Finding the strain along [0001] under uniaxial stress that gives Al2O3 (R-3) a target minimum optical phonon frequency

We look for the strain along [0001] under uniaxial stress at which Al2O3 (R-3) has a minimum optical phonon frequency of 273 cm⁻¹, within 1 cm⁻¹, using PBEsol calculations in the unnamed plane-wave code. Calculations are available only at the following settings: -1, 0, +1 and +2 %.

A first calculation at +2 % yields 270 cm⁻¹. The opening run took the outermost setting and fell short of the target. This leaves a single direction open. Moving to 0 % gives 276 cm⁻¹. A straight line through the last two runs reaches the target at about +1.0 %. The nearest available setting is +1 %, which gives 273 cm⁻¹. Here the result meets the tolerance, and the search ends.